The aim was to find which of 12 crystals of space group P6_222 has a density of 3.35 g/cm³ to within 0.30 g/cm³. Candidates were calculated one after another with VASP at the PBE level.

The candidates are listed below together with their known mean atomic mass.

```json
[
  {"candidate": "TaSi2", "mean atomic mass (u)": 79.0},
  {"candidate": "CdSe", "mean atomic mass (u)": 95.7},
  {"candidate": "BeAl2", "mean atomic mass (u)": 21.0},
  {"candidate": "B2Br", "mean atomic mass (u)": 33.8},
  {"candidate": "TaGe2", "mean atomic mass (u)": 108.7},
  {"candidate": "GaP", "mean atomic mass (u)": 50.3},
  {"candidate": "Zn", "mean atomic mass (u)": 65.4},
  {"candidate": "SiC", "mean atomic mass (u)": 20.0},
  {"candidate": "InAs", "mean atomic mass (u)": 94.9},
  {"candidate": "InP", "mean atomic mass (u)": 72.9},
  {"candidate": "Al", "mean atomic mass (u)": 27.0},
  {"candidate": "SiO2", "mean atomic mass (u)": 20.0}
]
```

The choice of the next candidate was based on earlier results for crystals of space group P6_222, according to which a higher mean atomic mass is mostly accompanied by a higher density.

The first candidate was BeAl2, for which a density of 1.42 g/cm³ was obtained.

As the value was too low, GaP was taken next because of its higher mean atomic mass of 50.3 u. A value of 4.43 g/cm³ was obtained.

Fitting a straight line to the last two results pointed to a mean atomic mass of about 39.8 u. Next was B2Br, with 33.8 u, the nearest available. Result: 3.41 g/cm³.

Since this result lies within the tolerance, the search was concluded with this crystal.